The aim was to find the strain along [100] under uniaxial stress that brings the volume per atom of Li2MnCoAs2 (P-4m2) to 15.116 Å³, within a tolerance of 0.010 Å³, on the basis of MACE-MPA-0 calculations carried out in MACE. Runs can be carried out only at -1.6, -0.8, 0, +0.8 and +1.6 %, with no intermediate settings.

We began at -1.6 %, which yields 14.938 Å³. With the current value too low, the choice of the next setting follows from the fact that stretching a crystal usually gives it more volume. Accordingly, -0.8 % is calculated next and yields 14.984 Å³. According to a linear estimate from the last two runs, the target is reached at about +1.50 %. At +1.6 %, the closest available setting, we find 15.146 Å³. From a straight line through the last two points, the target should lie at roughly +1.16 %. The run at +0.8 %, the nearest setting available, yields 15.088 Å³. The search ends without a setting inside the tolerance. The neighbouring settings +0.8 % and +1.6 % give results on either side of 15.116 Å³, and of these, +0.8 % is the closer, with 15.088 Å³. Linear interpolation between the two gives about +1.19 % for the target.

All runs described above are summarised below, listed in the sequence in which they were performed.

```
strain (%)	volume per atom (Å³)
-1.6	14.938
-0.8	14.984
1.6	15.146
0.8	15.088
```